# Crystals that contain palladium screened by transverse speed of sound

The search covers 9 crystals that contain palladium. Goal: a transverse speed of sound of 2.4 km/s, within 0.1 km/s. Each candidate is run separately with PET-OMAD-S in UPET.

For each candidate, earlier calculations have already given the mean nearest-neighbour distance:

```
candidate,structure,mean nearest-neighbour distance (Å)
Sc4NiPd3Sb4,P-43m,2.662
SrPd2Si2,I4/mmm,2.623
ZnPdF6,R-3,1.937
LaPdPb2,P4/mmm,3.261
InAu2Pd,P3m1,2.757
Pd6Si2Ge,P-6,2.477
InPd,CsCl type,2.813
PdRh,P4/mmm,2.703
Ag3PdSn4,P2/m,2.746
```

For crystals that contain palladium, a larger mean nearest-neighbour distance has mostly come with a lower transverse speed of sound in earlier results, and the choice uses this.

The first candidate is InPd. Its transverse speed of sound comes out as 1.8 km/s. Too low. A crystal with a smaller mean nearest-neighbour distance comes next: Pd6Si2Ge, at 2.477 Å. It gives 2.4 km/s. The search ends with Pd6Si2Ge, at 2.4 km/s, after two runs.